# Which thickness of a hydrogen-capped film with (100) faces gives SiSn (Pmma) the minimum direct gap I want

To find the thickness of a hydrogen-capped film with (100) faces at which the minimum direct gap of SiSn (Pmma) comes to 0.86 eV, give or take 0.02 eV, I did a series of LDA runs in Quantum ESPRESSO. I have 4.1, 8.3, 12.4 and 16.6 Å to choose from when setting up runs, and nothing in between.

At 4.1 Å the result is 1.86 eV.

Since the starting setting was already an extreme one and the result was too high, I could only move in one direction. The next run, with 12.4 Å, gives 0.85 eV. This lies within the tolerance, which ends the search after two runs.